For CoNiAs2 (Pmma), we need the share of As replaced by P at which its mean nearest-neighbour distance comes to 2.303 Å within 0.003 Å. We find it with PET-OMat-S runs in UPET 0.3.1. The available settings are 0, 25, 50, 75 and 100 %, and runs are limited to these.

A first run at 25 % returns 2.351 Å. The value is above the target. With only one point, the direction is unclear, so we try 75 % and get 2.302 Å. Since this falls within the tolerance, no further run is needed. By interpolation, the setting for exactly 2.303 Å is about 74.0 %.